Target: a linear thermal expansion coefficient at 300 K of 35.3 ×10⁻⁶/K, within 0.4 ×10⁻⁶/K. Candidates: 9 crystals of the Cu3Au type. Method: PBEsol in VASP, one calculation at a time. Below is the shear modulus for each candidate, taken from earlier calculations.

```
candidate,shear modulus (GPa)
InPd3,48.79
CdAu3,23.50
AgMo3,96.98
ZrPt3,119.23
LuIn3,28.38
Pd3Ir,97.23
Li3Cu,12.36
ScRh3,93.57
Al3Rh,52.33
```

Earlier results for crystals of the Cu3Au type show a trend. Those with a higher shear modulus mostly have a smaller linear thermal expansion coefficient at 300 K. This guides the choice. Start with InPd3. Result: 12.0 ×10⁻⁶/K. Too low. Next comes a crystal with a lower shear modulus, Li3Cu (12.36 GPa). Result: 35.0 ×10⁻⁶/K. This crystal matches the target 35.3 ×10⁻⁶/K. The search stops after two runs.